Using PET-OMAD-S in UPET 0.3.1, the lattice parameter a of LaS (rock salt) is calculated at several values of the share of S replaced by Se until it comes to 5.91 Å, within 0.01 Å. Only the following settings can be run: 0, 25, 50, 75 and 100 %.

A first calculation at 25 % gives 5.86 Å.

The result lies below the target. To find the direction, a second point is calculated at 0 %. It gives 5.82 Å.

A linear estimate through the two latest runs points to about 56 %. Taking the nearest setting, 50 %, we obtain 5.91 Å.

The result falls within the tolerance. No further runs are needed.

The table below lists all runs described above, in the order in which they were made.

| share replaced (%) | a (Å) |
|---|---|
| 25 | 5.86 |
| 0 | 5.82 |
| 50 | 5.91 |